Which thickness of a film with (100) faces brings the work function of NiSi (Pmmn) to 4.968 eV, within 0.004 eV, can be answered with PBEsol calculations in VASP, and that is what was done here. The choice is restricted to 5.9, 7.4, 8.9 and 10.4 Å, since those are the only settings at which runs can be made.

Starting at 7.4 Å, the calculation yields 4.958 eV.

That is too low, and since a single run does not show which way to go, a second run was made at 5.9 Å, giving 4.968 eV.

That is within the tolerance of the target, so the search stops here.